### Selecting from crystals of space group P-3m1 that contain bismuth by elastic constant C13

Among 15 crystals of space group P-3m1 that contain bismuth, we seek one with an elastic constant C13 of 23.09 GPa (within 2.00 GPa). Candidates are calculated singly, with PET-OMat-S in UPET 0.3.1, until one meets this.

For each candidate, the formation energy is already known from previous calculations. These values are collected below.

| candidate | formation energy (eV/atom) |
|---|---|
| Bi2SbTe3 | -0.0350 |
| NiPdBi2 | -0.1525 |
| Cu2AuBi3 | 0.0611 |
| VCrBi2 | 0.3903 |
| CaMg2Bi2 | -0.5111 |
| Bi2SbS3 | -0.0485 |
| SrMg2Bi2 | -0.5571 |
| Ni2Bi3 | 0.1502 |
| BaCaLi2Bi2 | -0.8142 |
| Mg2CdBi2 | -0.0554 |
| Nb2BiAsS4 | -0.7238 |
| BaSrIn4Bi4 | -0.3432 |
| InBi2N3 | 0.6017 |
| Mg3Bi2 | -0.1765 |
| MnCrBi2 | 0.3042 |

Within crystals of space group P-3m1 that contain bismuth, earlier calculations suggest that a higher formation energy usually comes with a higher elastic constant C13. That tendency guides which candidate is tried next.

Starting with Cu2AuBi3, we obtain an elastic constant C13 of 48.71 GPa.

The result is above the target. We therefore move to a lower formation energy and take BaSrIn4Bi4 (-0.3432 eV/atom), which gives 17.51 GPa.

From the last two results, a straight line suggests a formation energy of about -0.2709 eV/atom. The remaining candidate closest to this is Mg3Bi2 (-0.1765 eV/atom), giving 23.96 GPa.

This is the crystal that was sought, so the search stops after three runs.